# Screening crystals that contain silicon by transverse speed of sound

We want to find, among 14 crystals that contain silicon, one with a transverse speed of sound of 2.56 km/s give or take 0.10 km/s. Each candidate is calculated in turn using SevenNet 0.13.0 with SevenNet-0. Earlier calculations give the mean nearest-neighbour distance of all candidates, collected in the following table.

```
candidate            mean nearest-neighbour distance (Å)
TiNi2MoSi2 (Pmc2_1)                                 2.38
HfTaSi2Ge2 (C2)                                     2.66
NbSiC2 (Cm)                                         1.94
Si5SnC6 (P3m1)                                      1.92
MgZnSi2O6 (I222)                                    1.70
Hf3Co3Si2Ge (P-62m)                                 2.51
AlRu2Si (P4/mmm)                                    2.55
TiSiO4 (Fmmm)                                       1.69
Cd2SiGeO6 (R3)                                      1.91
ZrSiC2 (P6_3mc)                                     1.95
Th2SiGeTe2 (P4/mmm)                                 3.08
TiSi2GeN4O2 (P1)                                    1.73
Pd3RuSi8 (Pm-3m)                                    2.44
Ni3RuSi8 (Cmmm)                                     2.36
```

For crystals that contain silicon, earlier calculations suggest that as mean nearest-neighbour distance rises, transverse speed of sound tends to fall. The choice of the next candidate follows this trend.

1. The first candidate is Pd3RuSi8, and its transverse speed of sound comes out at 1.36 km/s.
2. Too low, so we pick a candidate with a smaller mean nearest-neighbour distance. NbSiC2 has 1.94 Å and gives 2.53 km/s.

This crystal meets the target within the tolerance. The search took two runs in total.